### Searching crystals that contain nickel for a target shear modulus

Using MACE-MPA-0 in MACE 0.3.16, I calculate the shear modulus of 9 crystals that contain nickel one at a time until one gives 97.0 GPa within 2.0 GPa. Earlier calculations provide the volume per atom for each candidate, as follows.

```
candidate             volume per atom (Å³)
MnCoNi5Os (Pmm2)                      11.7
Fe2Co2Ni7Cu (P-4m2)                   11.2
MnNiS2 (R-3m)                         14.9
GaNi5P (P4/mmm)                       11.7
NiAg2Hg (C2/m)                        17.1
Fe6Ni2As3P (Pm)                       12.2
VNiSi4 (R-3m)                         14.1
Fe5Ni (Cmmm)                          11.8
Ni3PtSi4Ge4 (I4/mmm)                  15.6
```

Among crystals that contain nickel, those with a larger volume per atom have mostly shown a lower shear modulus in earlier results. I relied on this when selecting candidates.

I start with Fe5Ni, whose shear modulus comes out at 80.1 GPa. Since the value is below the target, I choose Fe2Co2Ni7Cu, whose volume per atom is smaller at 11.2 Å³. Its result is 96.3 GPa. It matches the target of 97.0 GPa, so the search ends with this crystal.